Question: at which biaxial strain in the (001) plane does Ba2ZrTiO6 (Amm2) reach a band gap of 2.678 eV, to within 0.020 eV? The answer comes from PBE calculations run in CP2K. Keep in mind that results exist only at 0, +1, +2 and +3 %.

Starting at +2 %, we get 2.725 eV. The target is lower than that, but one point isn't enough to know which way to go. A run at +3 % gives 2.633 eV. No setting hits the target of 2.678 eV. The results for +2 % and +3 %, which are neighbours, lie on either side of it, but neither is within the tolerance. The closer of the two is +3 %, with 2.633 eV. A straight line between the two results reaches the target at about +2.5 %.